### Searching crystals that contain tantalum for a given formation energy

Problem: find a crystal among 14 crystals that contain tantalum with a formation energy of −0.35 eV/atom, within 0.04 eV/atom. Method: calculate the formation energy with PBE in VASP 6.6.1, candidate by candidate. From earlier calculations we know the volume per atom of each candidate. These values are collected below.

```
candidate          volume per atom (Å³)
HfTaSi8C10 (Cm)                    11.3
TaAl (P4/mmm)                      16.8
HfTa6NbSi8 (Amm2)                  16.3
TaNb4N5 (I4/mmm)                   10.8
Ta2Si3Ge (P4mm)                    15.2
TaNb2Ru3 (P4/mmm)                  16.0
ZrTaSi2Ge2 (P2)                    16.4
TaNbVMoO8 (Cmm2)                   11.6
TaMo2C3 (P-6m2)                    10.8
TaW3 (Ama2)                        16.9
Ta2GeSn (P3m1)                     22.1
Ta5NbHgSn (Pmm2)                   18.7
TaB (rock salt)                    12.2
Ta4Si3Ge (Pmmm)                    16.1
```

The choice is guided by earlier results for crystals that contain tantalum, in which a larger volume per atom mostly comes with a higher formation energy.

We begin with TaNb4N5. Its formation energy comes out as −0.98 eV/atom.

This is too low, so the next candidate should have a larger volume per atom: Ta2Si3Ge, with 15.2 Å³. It gives −0.33 eV/atom.

The search is therefore complete after two runs, and this crystal is the answer.